**A crystal with a set transverse speed of sound, sought among crystals of three elements**

Among 13 crystals of three elements, one with a transverse speed of sound of 2.70 km/s, within 0.06 km/s, is to be found. Candidates are calculated one at a time with PET-OMat-S in UPET 0.3.1.

Known volume per atom of the candidates, from previous calculations:

```
candidate,structure,volume per atom (Å³)
Hf3WO8,C222,14.1
Fe5CoNi4,C2/m,11.2
Ta6NbC7,Immm,11.3
GaCu6Bi,Pmm2,14.5
GaBN2,R3m,8.8
Hf5P4C,I4/m,16.9
YZnSi,P-62m,19.3
TaNbMo3,R3m,16.7
BaCu2S2,I4/mmm,19.4
Ta6Si2B,P-62m,15.5
Ni3Cu3Ir2,P2/m,12.4
LiCo2O4,spinel,9.3
TiCoAg2,P4mm,15.8
```

Earlier results for crystals of three elements show that those with a larger volume per atom mostly have a lower transverse speed of sound. This was used to guide the choice. For Hf3WO8, taken first, the transverse speed of sound is 2.21 km/s. The value lies below the target. A smaller volume per atom is therefore sought, and Ni3Cu3Ir2, at 12.4 Å³, gives 2.67 km/s. This crystal meets the target. The search was completed in two runs.